Which of 13 films that contain magnesium had a band gap of 1.543 eV, within 0.100 eV? To find out, we calculated the band gap of one candidate at a time, using PBEsol in VASP 6.6.1. The mean nearest-neighbour distance of each candidate was already known from earlier calculations. We listed these values in the table below.

| candidate | crystal structure | film | mean nearest-neighbour distance (Å) |
|---|---|---|---|
| MgCd2Ag9(111) | – | 7 Å, Cd at the surface | 2.877 |
| Mg2Cu(010) | Fddd | 4.5 Å | 2.528 |
| Mg3Se2S(010) | Cmc2_1 | 3.6 Å | 2.408 |
| MgO(110) | rock salt | 8.9 Å | 2.034 |
| MgHg2(001) | I4/mmm | 8.8 Å | 3.001 |
| MgSe(11-20) | wurtzite | 8.4 Å | 2.516 |
| MgZrSb2(11-20) | R-3m | 6.0 Å | 2.868 |
| CsMgCl3(10-10) | P6_3/mmc | 18.7 Å | 2.696 |
| MgZr3(111) | – | 10 Å, Mg at the surface | 2.999 |
| MgZnS2(11-20) | R3m | 5.8 Å | 2.302 |
| Mg3Hg2SeS4(11-20) | R3m | 8.2 Å | 2.437 |
| MgNiTe4(001) | P2_1/c | 10.0 Å | 2.595 |
| Mg2SnO4(010) | Pbam | 9.8 Å | 1.974 |

Among films that contain magnesium, a larger mean nearest-neighbour distance had mostly gone together with a smaller band gap in earlier results. This pattern helped us decide which candidate to try.

As the first candidate we took MgHg2(001). The result was 0.000 eV. Since the value was too low, the next candidate needed a smaller mean nearest-neighbour distance. We took MgNiTe4(001) (2.595 Å), which gave 0.000 eV. This was too low, so next we chose a crystal with a smaller mean nearest-neighbour distance: MgZnS2(11-20), whose mean nearest-neighbour distance is 2.302 Å. It gave 2.791 eV. We drew a straight line through the last two results. It reached the target at a mean nearest-neighbour distance of about 2.433 Å, so we took Mg3Hg2SeS4(11-20), the closest remaining candidate at 2.437 Å. It gave 1.567 eV. The value lay within the tolerance, so this crystal was the one, and the search was complete after four runs.